The task is to find, among 13 crystals of space group P-4m2 that contain phosphorus, a crystal whose estimated Vickers hardness is 15.02 GPa, allowing a deviation of 0.30 GPa. We calculate the candidates one after another with PET-OMat-S in UPET 0.3.1. Before we begin, it is helpful to see the bulk modulus of each candidate. The values in the table come from earlier calculations.

| candidate | bulk modulus (GPa) |
|---|---|
| B2SbP | 118.68 |
| In2SbP | 45.60 |
| InB3P4 | 116.36 |
| Al2SbP | 62.72 |
| AlInP2 | 71.11 |
| Ga2AsP | 65.53 |
| In2AsP | 52.68 |
| Al2AsP | 73.84 |
| In6Sb5P | 40.65 |
| Al3AsP2 | 76.82 |
| GaInP2 | 67.05 |
| GaAlP2 | 78.04 |
| In3AsP2 | 54.20 |

Within crystals of space group P-4m2 that contain phosphorus, earlier results show that the estimated Vickers hardness is mostly higher when the bulk modulus is higher. This observation guides the choice that follows.

1. For the first run we choose In3AsP2, and obtain 4.43 GPa.
2. Because this is too low, the next run is for B2SbP, a crystal with a higher bulk modulus (118.68 GPa). It yields 15.21 GPa.

With this result we have found the crystal we were looking for, and no further candidates need to be examined.